## On the pressure required for a given lattice parameter b of AlInAsP (Pmm2)

The question is at which pressure the lattice parameter b of AlInAsP (Pmm2) reaches 4.0522 Å, within 0.0020 Å. I approached it with PET-OMAD-S calculations in UPET 0.3.1. It should be said that the calculations are restricted to 0, 0.5, 1 and 2 GPa.

At 0 GPa, the calculation gives 4.0877 Å. Because pressure usually shortens the lattice parameters, and the current value is too high, the appropriate next step is 0.5 GPa. The run there gives 4.0778 Å. Drawing a straight line through the two most recent points puts the target near 1.79 GPa, so the next run is at 2 GPa, the closest setting available, and it yields 4.0510 Å. This agrees with 4.0522 Å within the tolerance, so no further runs are needed.